**How the minimum direct gap of Al2Os (I4/mmm) depends on biaxial strain in the (001) plane: status of the search**

I am looking for the biaxial strain in the (001) plane at which the minimum direct gap of Al2Os (I4/mmm) comes to 1.249 eV (within 0.010 eV), using PBE in Quantum ESPRESSO 7.5. For this question I am limited to the settings -1.6, -0.8, 0, +0.8 and +1.6 %, and I cannot place runs between them.

At 0 % I get 1.216 eV. That is too low, but from one run I cannot yet say which way the setting should change. A second run at +1.6 % gives 1.090 eV. The last step went the wrong way, so I went to −0.8 % on the other side. It gives 1.274 eV. The search stops here without success. Between the neighbouring settings −0.8 % and 0 %, the result passes the target of 1.249 eV, but neither of them comes within the tolerance. Of the two, −0.8 % is closer, giving 1.274 eV. Linear interpolation between their results puts the target at about −0.46 %.